The objective was a maximum zone-centre phonon frequency without LO shift of 778 cm⁻¹ (tolerance 2 cm⁻¹) for RbZr2InO6 (I-42m), adjusted through the pressure. Runs were done in MACE with MACE-MPA-0+D3(BJ). Runs were possible only at 0, 2, 4 and 6 GPa.

The starting point was 0 GPa. The result was 744 cm⁻¹. The search started from an end setting, where the value was found to be too low. This left settings on one side only. 2 GPa followed and yielded 756 cm⁻¹. A linear estimate from the last two results put the target at about 5.7 GPa. The run was made at 6 GPa, the closest setting, and gave 779 cm⁻¹. This was within the tolerance, and the search ended after three runs.